The volume per atom of AlGaCO (P3m1) was to be brought to 11.473 Å³, within 0.070 Å³, by choosing the pressure. Each run used PET-OMat-S in UPET 0.3.1. Runs were possible only at 0, 5, 10, 15 and 20 GPa.

Run 1 was made at 0 GPa and gave 12.287 Å³. The last value came out too high. As pressure lowers the volume per atom, the appropriate side was clear, and 5 GPa produced 11.858 Å³. The last two results, joined by a straight line, pointed to about 9.5 GPa. The nearest setting was 10 GPa, which gave 11.495 Å³. The tolerance was met at this point, and the search for 11.473 Å³ was complete.